## Screening crystals that contain scandium for a target formation energy

Which of 11 crystals that contain scandium has a formation energy of -2.857 eV/atom, within 0.100 eV/atom? We calculate the formation energy for one candidate at a time with r2SCAN in VASP 6.6.1. The table below collects the mean nearest-neighbour distance of the candidates from earlier calculations.

| candidate | mean nearest-neighbour distance (Å) |
|---|---|
| YScTi2O6 (P3m1) | 2.104 |
| ScTe (rock salt) | 2.947 |
| Sc2O3 (Pbcn) | 2.073 |
| MgSc2C2 (P-6m2) | 2.196 |
| YSc6GaN8 (P-1) | 2.230 |
| YSc4In3N8 (Pm) | 2.279 |
| Sc4Cu2AsPSe4 (C222) | 2.511 |
| KScNb2O6 (I-42m) | 2.108 |
| YSc2AlO6 (P-6m2) | 2.019 |
| ScAlN2 (P4/nmm) | 2.007 |
| Ba2ScSnO6 (Fm-3m) | 2.244 |

The search draws on earlier results for crystals that contain scandium, which show that a larger mean nearest-neighbour distance mostly comes with a higher formation energy.

First, we calculate MgSc2C2 and obtain -0.016 eV/atom.

To bring the result down toward the target, we choose a smaller mean nearest-neighbour distance: YSc2AlO6 with 2.019 Å, giving -3.536 eV/atom.

The last two results suggest, by a linear estimate, a mean nearest-neighbour distance of about 2.053 Å, so the next candidate is Sc2O3 (2.073 Å). Its result is -3.823 eV/atom.

Contrary to the rule of thumb, Sc2O3 lands further from the target, which shows that the mean nearest-neighbour distance is not the only factor. We continue. Since the value is too low, the next choice is KScNb2O6, with a larger mean nearest-neighbour distance of 2.108 Å. The calculation returns -2.813 eV/atom.

With this result, the crystal matches the target, and the search finishes.